**A search for longitudinal speed of sound among crystals that contain cadmium**

Here we search 12 crystals that contain cadmium for a longitudinal speed of sound of 3.73 km/s, to within 0.07 km/s. Each candidate is calculated in turn with Stillinger-Weber, using LAMMPS 22 Jul 2025.

For every candidate, earlier calculations provide the volume per atom, listed below.

```
candidate      structure  volume per atom (Å³)
Zn3CdTeSeS2           Cm                23.943
ZnCd4Se3S2            Cm                25.435
Cd4Se3S             P3m1                26.949
CdHg5Te2Se2S2         C2                28.705
Zn2Cd2SeS3          Pmm2                22.933
Zn5CdTe3S3          P3m1                24.747
Zn4CdTeSe4          Imm2                24.816
Cd4TeSe3            Pmm2                29.159
ZnCd3Te4              Pm                32.493
Cd5Te2Se2S           R3m                29.461
HgCdTe2           P6_3mc                33.845
Cd2SeS             I-42d                26.224
```

Among crystals that contain cadmium, a larger volume per atom has mostly gone with a lower longitudinal speed of sound in earlier results. That is used here to pick candidates.

The first candidate is Zn2Cd2SeS3, with a longitudinal speed of sound of 4.88 km/s.

Above target. Next is CdHg5Te2Se2S2, chosen for its larger volume per atom (28.705 Å³), and it gives 3.14 km/s.

By a straight line through the two latest points, the target corresponds to a volume per atom of about 26.748 Å³. We pick Cd4Se3S, at 26.949 Å³, and get 4.25 km/s.

The search ends without a match. Based on the results so far and the rule guiding the search, the wanted crystal should have a volume per atom between 26.949 Å³ and 28.705 Å³, but none of the untried candidates falls in that range. The closest result was Cd4Se3S's, at 4.25 km/s. This took three runs in total.